Which pressure gives Ti3Sn (P6_3/mmc) the wanted density

For Ti3Sn (P6_3/mmc), the pressure that gives a density of 6.69 g/cm³, within 0.03 g/cm³, is sought here with PBEsol in VASP. The accessible settings are limited to 0, 3, 6, 9 and 12 GPa, and no intermediate values can be run.

A first run at 6 GPa yields 6.57 g/cm³.
Physically, pressure raises the density. The value so far being too low, the next run uses 12 GPa and produces 6.82 g/cm³.
From a linear estimate through the last two runs, the target lies near 8.9 GPa. The run at 9 GPa, the closest available, gives 6.69 g/cm³.
This meets the target of 6.69 g/cm³ within the tolerance, and no further runs are needed after three runs.